# Determination of the pressure at which PdPt5SiGe2 (Amm2) attains a prescribed mean nearest-neighbour distance

Calculations with r2SCAN, performed in VASP, are used to find the pressure that brings the mean nearest-neighbour distance of PdPt5SiGe2 (Amm2) to 2.482 Å within 0.001 Å. The set of settings for which runs are possible is limited to 0, 3, 6 and 9 GPa.

At 0 GPa, a value of 2.487 Å is obtained. The last value was found to be too high. This points to the side of 6 GPa, because pressure usually brings the atoms closer together, and a value of 2.476 Å was obtained with that setting.

A linear estimate from the last two runs places the target at about 2.7 GPa. The calculation is therefore performed at 3 GPa, the closest available setting, and yields 2.482 Å. Since the deviation from 2.482 Å is within the tolerance, this setting was accepted and the search was terminated after three runs.